Search among crystals that contain zirconium for a specified mean nearest-neighbour distance

This section searches 14 crystals that contain zirconium for one with a mean nearest-neighbour distance of 2.66 Å within 0.03 Å. Each candidate's mean nearest-neighbour distance is calculated in turn with revPBE, using SIESTA 5.4.2. The table below lists the known mean atomic mass of each candidate.

```
candidate,structure,mean atomic mass (u)
Zr3Ti2N5,Immm,44
ZrSi5Ge5C,Cm,51
ZrHf3Si2Ge2,Pm,104
ZrSiC2,P6_3mc,36
Zr3Cu,Cu3Au type,84
Zr3SiO8,R-3m,36
ZrSi2N4,Pm,29
ZrTaC2,R-3m,74
Zr3GeO8,I-42m,40
ZrGeO4,I4_1/a,38
ZrCu,Cmcm,77
ZrTaSi4,Amm2,64
ZrSiGe2O8,Cmmm,33
Zr3N4,Fd-3m,47
```

The choice is guided by earlier results for crystals that contain zirconium, in which a higher mean atomic mass usually accompanies a larger mean nearest-neighbour distance.

Zr3GeO8 is taken first, and its mean nearest-neighbour distance is 1.98 Å.

With the value below the target, a candidate with a higher mean atomic mass is needed, and Zr3Cu (84 u) gives 3.07 Å.

Linear estimate from the last two results: mean atomic mass about 67 u. Closest remaining candidate: ZrTaSi4, at 64 u. Result: 2.57 Å.

A straight line through the two most recent results gives an estimated mean atomic mass of 68 u for the target. ZrTaC2, whose mean atomic mass of 74 u is the nearest available, gives 2.28 Å.

The rule of thumb fails for ZrTaC2, whose result lies further from the target, so the mean atomic mass cannot be all that matters. The search continues from here. With the value below the target, a candidate with a higher mean atomic mass is needed, and ZrCu (77 u) gives 2.68 Å.

The result is within tolerance of the target, which identifies this as the crystal sought.